At which biaxial strain in the (0001) plane does the density of MnFe2 (CdI2 type) equal 8.455 g/cm³, within 0.020 g/cm³? The question is answered by MACE-MPA-0 calculations in MACE. No settings other than -1.5, -0.75, 0, +0.75 and +1.5 % are accessible to calculation.

Starting at 0 %, the calculation gives 8.326 g/cm³. At this stage the result was too low. It is known that stretching a crystal usually lowers its density. Accordingly, the search moved to -0.75 %, where the calculated value was 8.452 g/cm³. This result lies within the tolerance, and the search ended.